For W3MoSe8 (Pmm2), the volume per atom depends on the strain along [010] under uniaxial stress. Runs with GFN1-xTB in tblite find the strain along [010] under uniaxial stress that gives 19.6 Å³, within 0.1 Å³. The available settings are -3, -1.5, 0, +1.5 and +3 %. No other setting can be run.

Start at 0 %. The run gives 19.0 Å³. Result so far: too low. From physics, stretching a crystal usually gives it more volume. The search therefore continues with +1.5 %, which gives 19.3 Å³.

Drawing a straight line through the last two results points to about +3.0 %. The next run is at +3 %, the nearest possible. It gives 19.6 Å³. The target 19.6 Å³ is met within the tolerance. The search ends here.